At which biaxial strain in the (0001) plane does the mean nearest-neighbour distance of ZnSiN2 (P3m1) reach 1.789 Å, within 0.001 Å? We answer this with PET-OMat-S calculations in UPET. Only the settings -0.75, 0, +0.75 and +1.5 % are admissible for the calculations.

Starting from 0 %, the calculation gives 1.794 Å. -0.75 % is chosen next because the value is too high and stretching a crystal usually moves its atoms apart. This run gives 1.789 Å. No further adjustment is required, as this result meets the tolerance.